We want the pressure at which Kr (fcc) has an onset of strong absorption of 7.42 eV. A deviation of up to 0.04 eV is acceptable. The calculations use LDA in Elk. The atomic positions and cells had already been relaxed with HSE06+D3. Runs are available only at 0, 2, 4, 6 and 8 GPa.

At 2 GPa, the first run yields 7.57 eV.

This value is too high. One run does not show which way to go. So a second run is made at 6 GPa, and it gives 7.98 eV.

The last two runs define a straight line. That line hits the target at roughly 0.5 GPa. The run at 0 GPa, the nearest setting, gives 7.42 eV.

The target was 7.42 eV. This result lies within the tolerance, so we stop after three runs.